Among 13 crystals that contain carbon, one with a minimum direct gap of 1.950 eV (tolerance 0.100 eV) is wanted. Candidates are calculated singly with WC in SIESTA. Structure relaxation was done earlier, with PBE.

The mean atomic mass is available for each candidate beforehand:

```
candidate    structure  mean atomic mass (u)
Si2SnC3             Cm                    35
ScZnAlC2         P-4m2                    32
SnC        zinc blende                    65
SiC           wurtzite                    20
ZnCdC2O6           R-3                    30
SiSnC2           P-4m2                    43
MgCdC2O6           R-3                    26
CaBe2CS           P3m1                    20
TiSi4C5            R3m                    22
CaCdC2O6           R-3                    27
Si4SnC5            R3m                    29
Si4PbC5            R3m                    38
Na2CO3        P6_3/mmc                    18
```

For crystals that contain carbon, earlier results link a higher mean atomic mass to a smaller minimum direct gap in most cases. This trend guides which candidate is tried next.

First, SnC is calculated, giving a minimum direct gap of 0.821 eV. The result is below the target. We move to a lower mean atomic mass and try SiSnC2 (43 u), which gives 2.005 eV. This is the crystal the search was looking for.